Among 10 crystals that contain magnesium, we look for a minimum direct gap of 4.5 eV within 0.1 eV, running r2SCAN calculations in VASP 6.6.1 for one candidate at a time. Earlier calculations give the volume per atom for each candidate, as the table lists.

```
candidate,volume per atom (Å³)
Mg3Zn3Te5Se (P3m1),30.04
MgCdSe2 (R-3m),21.79
Mg2SiSnO6 (R3),9.93
Mg2VGaP4 (I-4),21.98
CaMgHN (I-4m2),13.35
La2MgO4 (I4/mmm),13.52
MgZnCd2S4 (R3m),23.23
Mg2Bi2O7 (C2/m),14.74
Mg4GeSnO8 (P2/m),10.38
Mg2Si (antifluorite),21.11
```

The search relies on earlier results for crystals that contain magnesium, in which a larger volume per atom mostly comes with a smaller minimum direct gap.

The search begins with Mg2Bi2O7. Its minimum direct gap is 1.1 eV. Too low. We therefore turn to Mg2SiSnO6, whose volume per atom is smaller at 9.93 Å³, and obtain 4.5 eV. The result identifies this crystal as the one sought, which completes the search.